The volume per atom is calculated with LDA in GPAW for one candidate at a time, until one of 15 crystals of space group Fm-3m that contain oxygen gives 12.7 Å³ within 0.2 Å³.

Known values of the mean atomic mass for all candidates are as follows.

```
candidate  mean atomic mass (u)
KScTi2O6                   27.6
Ba2ZrSnO6                  58.1
Ba2TaBiO6                  76.1
Sr2FeCoO6                  38.6
HfTiPb2O6                  73.7
Ba2TaSbO6                  67.3
ZrTiGe2O6                  38.0
Ba2ZnMoO6                  53.2
Ba2NbAlO6                  49.1
ZrSnPb2O6                  72.0
FeCoPb2O6                  62.5
NbAlPb2O6                  63.0
Ba2TaAsO6                  62.7
Ca2ScTaO6                  40.2
TaAlGe2O6                  44.9
```

In choosing among the candidates, use is made of the observation that, for crystals of space group Fm-3m that contain oxygen, a higher mean atomic mass mostly goes with a larger volume per atom. Ba2TaBiO6 is calculated first, giving 15.3 Å³. This is too high, so a crystal with a lower mean atomic mass is taken next: Ba2NbAlO6, with 49.1 u. It gives 12.2 Å³. From a straight line through the two latest results, a mean atomic mass of about 53.5 u is expected. Of the remaining crystals, Ba2ZnMoO6 (53.2 u) is nearest, giving 12.7 Å³. The crystal sought is thus identified after three runs.